# Finding the share of Ti replaced by Zr that gives TiNiGe (half-Heusler) a chosen transverse speed of sound

For TiNiGe (half-Heusler), the transverse speed of sound should reach 3.66 km/s, within 0.01 km/s. The share of Ti replaced by Zr needed is found with HSE06 in the unnamed code. The choice is limited to 0, 25, 50, 75 and 100 %, since runs are possible only there.

The search starts at 75 %, which gives 3.54 km/s. A second run is needed to find the direction, as the value is too low. At 100 % it gives 3.50 km/s.

The value moved away from the target, so the search turns to 25 %. It gives 3.67 km/s. That is close enough to 3.66 km/s. The search needed three runs in all. Interpolating between the runs gives about 28.8 % for exactly 3.66 km/s.